The task is to find which of 8 crystals of space group Pnnm has a minimum optical phonon frequency of 154.59 cm⁻¹, within 5.00 cm⁻¹. The minimum optical phonon frequency is calculated for one candidate at a time with r2SCAN in VASP.

The bulk modulus of each candidate is known from earlier calculations and is listed below.

```
candidate  bulk modulus (GPa)
RuP2                      201
FeSe2                     126
CaCl2                      25
OsP2                      225
FeP2                      191
FeS2                      156
FeTe2                      98
RuSb2                     127
```

In earlier work on crystals of space group Pnnm, crystals with a higher bulk modulus have mostly shown a higher minimum optical phonon frequency. The next candidate is chosen with this in mind. The search began with FeS2. Its minimum optical phonon frequency came out as 211.68 cm⁻¹. As the value is too high, the search moved to a lower bulk modulus, choosing FeTe2 (98 GPa). The calculation gave 116.40 cm⁻¹. Drawing a straight line through the previous two results pointed to a bulk modulus of about 121 GPa. Among those left, FeSe2 (126 GPa) was closest. Its result was 152.35 cm⁻¹. The result matches the target of 154.59 cm⁻¹, so this is the crystal that was looked for. The search took three runs.